## Matching a target longitudinal speed of sound within crystals of three elements

Aim: find which of 14 crystals of three elements has a longitudinal speed of sound of 5.85 km/s, within 0.20 km/s. The longitudinal speed of sound is calculated with PBE in the unnamed code, one candidate at a time. The candidates, with their known mean atomic mass:

| candidate | mean atomic mass (u) |
|---|---|
| GaInN2 (Cm) | 53.14 |
| HfPtSi (half-Heusler) | 133.89 |
| TiWC2 (P4/mmm) | 63.93 |
| YSc5N6 (C2/m) | 33.14 |
| ScAl3O6 (R3) | 22.19 |
| GeSn3O8 (P2/m) | 46.40 |
| Ga6PN5 (P31m) | 43.28 |
| InAuSb2 (P-4m2) | 138.83 |
| InPS4 (I-4) | 45.67 |
| ScNbO4 (C2/c) | 33.64 |
| BaRuO3 (cubic perovskite) | 57.28 |
| MgMnTe2 (P-4m2) | 83.61 |
| K2NiO2 (I4/mmm) | 33.78 |
| BeSnP2 (I-42d) | 47.42 |

For crystals of three elements, earlier results link mean atomic mass and longitudinal speed of sound. A higher mean atomic mass mostly comes with a lower longitudinal speed of sound. The choice below follows this.

The first candidate, InAuSb2, gives 2.77 km/s. Below the target. Next candidate: MgMnTe2, with a lower mean atomic mass of 83.61 u. Result: 3.48 km/s. This is too low. The next choice is Ga6PN5, whose mean atomic mass is lower, at 43.28 u. It gives 6.92 km/s. A straight line through the last two results puts the target at a mean atomic mass of about 55.82 u. Closest among those left is BaRuO3 (57.28 u), which gives 5.98 km/s. This crystal is the one sought. The search ends.